**Finding the biaxial strain in the (001) plane that gives TaVP2 (C2) a target mean nearest-neighbour distance**

The question here is at which biaxial strain in the (001) plane the mean nearest-neighbour distance of TaVP2 (C2) reaches 2.4080 Å, within 0.0004 Å, and we answer it with PET-OMAD-S calculations in UPET 0.3.1. The calculations can only be carried out at -1, -0.5, 0, +0.5 and +1 %, so the answer has to come from among these settings.

A first run at 0 % comes out at 2.4048 Å. Our current value is too low. Physics points the way here: stretching a crystal usually moves its atoms apart. Following that, we moved to +0.5 % and obtained 2.4077 Å. This meets the tolerance, and the search is finished.